### A scan over the pressure to reach a wanted lattice parameter a for CO2 (Cmce)

Our aim is a lattice parameter a of 5.20 Å for CO2 (Cmce), within 0.01 Å. The setting to vary is the pressure, and each run is an optB86b-vdW calculation in VASP. Runs can be done at 0, 0.5, 1 and 2 GPa, but not at any setting in between or beyond.

At 0 GPa, the first result is 5.38 Å.

Physics helps here: pressure usually shortens the lattice parameters. As the current value is too high, we move to 1 GPa. The result is 5.20 Å. That falls close enough to 5.20 Å, and the search is done.